At which isotropic strain does the shortest interatomic distance of YAs (rock salt) come to 2.811 Å, within 0.007 Å? The following runs with PBEsol in the unnamed plane-wave code settle this. The workflow can run calculations only at -2.35, 0, +1.61 and +2.41 %.

The search begins with a run at 0 %, which gives 2.874 Å.
The next run uses −2.35 %. It was chosen because the value so far is too high and because stretching the lattice lengthens the bonds. The result is 2.807 Å.
Since this is close enough to 2.811 Å, within the tolerance, no further runs are needed. The search took two runs in total.
If one interpolates between the runs, 2.811 Å itself falls at about −2.210 %.